Finding the biaxial strain in the (001) plane that gives Zr2HfTiO8 (Cmm2) a chosen band gap

The question here is at which biaxial strain in the (001) plane the band gap of Zr2HfTiO8 (Cmm2) reaches 4.30 eV, within 0.01 eV. We answer it with HSE06 calculations in VASP 6.6.1. We took the structures as relaxed with r2SCAN and did not relax them again. Keep in mind that runs are possible only at -4.5, -3, -1.5 and 0 %, and at no other setting.

First we try 0 %. The result is 4.22 eV. Starting at the edge of the available settings gave a value below what we want. Nothing lies past that edge, so the search can only continue inward, with -3 %. That run gives 4.39 eV. Putting a straight line through the last two results puts the target at roughly -1.4 %. The closest setting is -1.5 %, and there we get 4.30 eV. This result is close enough to the target of 4.30 eV, which ends the search.